### Screening crystals of space group P-43m that contain tin for a target effective electron mass

Worked exercise: from a list of 8 crystals of space group P-43m that contain tin, identify one with an effective electron mass of 0.18 mₑ, give or take 0.02 mₑ. The calculations use PBE in VASP and are done one by one.

We begin with the band gap of each candidate, known from previous calculations and set out below.

| candidate | band gap (eV) |
|---|---|
| SiSn3C4 | 1.59 |
| Sn3As4 | 0.37 |
| Rb4SnS4 | 1.93 |
| K4SnS4 | 1.81 |
| SnC7 | 1.42 |
| Si3SnC4 | 1.75 |
| V4Co4Si3Sn | 0.52 |
| Mg4SnN4 | 0.51 |

Among crystals of space group P-43m that contain tin, a larger band gap has mostly gone with a larger effective electron mass in earlier results, and this guides which candidate to try.

Starting with SiSn3C4, the calculation gives 2.33 mₑ. The result is above the target. The next candidate should have a smaller band gap, and Sn3As4, at 0.37 eV, gives 0.09 mₑ. From a linear estimate, a band gap of about 0.42 eV should hit the target. Of the remaining crystals, Mg4SnN4 is closest at 0.51 eV, and its result is 0.11 mₑ. To bring the value up, we move to V4Co4Si3Sn, whose band gap of 0.52 eV is larger. Its result is 0.44 mₑ. Taking the results so far together with the rule that has guided the search, the crystal we are looking for should have a band gap between 0.51 eV and 0.52 eV. None of the candidates not yet tried falls within that range, so the search ends here. The closest result was that of Mg4SnN4, at 0.11 mₑ.